**Search for a given formation energy among crystals that contain bismuth**

To find which of 11 crystals that contain bismuth came to a formation energy of −1.5126 eV/atom, within 0.0600 eV/atom, candidates were calculated singly in CP2K with PBE. The volume per atom of each candidate, known from earlier calculations, was as follows.

```
candidate    structure  volume per atom (Å³)
LiPd2BiO4       P4/nmm                 13.54
PbBi2Te2S2       I-4m2                 31.95
GeBi2Te2S2       I-4m2                 29.00
BiVO4             Cmmm                 13.32
Hf12CoAgBi4      P-62m                 22.30
SnBi2Se3          Immm                 28.80
GaTlBiI         P6_3mc                 39.99
LuYBiSb            R3m                 30.15
CaBi2             Cmcm                 31.64
ScBiN2            C2/m                 14.52
ScAl2BiO6        P-3m1                 11.87
```

The choice of candidates followed earlier results for crystals that contain bismuth, in which a larger volume per atom mostly came with a higher formation energy. For the first candidate, GeBi2Te2S2, the result was −0.0951 eV/atom. To bring the value down, ScAl2BiO6 was calculated next, its volume per atom being 11.87 Å³ and thus smaller. The result was −2.4920 eV/atom. A candidate with a larger volume per atom was needed because the result was too low. Hf12CoAgBi4, with 22.30 Å³, gave −0.1816 eV/atom. A linear estimate from the last two results placed the target near a volume per atom of 16.29 Å³. The closest candidate left was ScBiN2, with 14.52 Å³, which gave −0.4244 eV/atom. The result was too high, so a crystal with a smaller volume per atom was taken next: BiVO4, whose volume per atom is 13.32 Å³. It gave −1.5099 eV/atom. The crystal therefore met the requirement, and the search stopped here.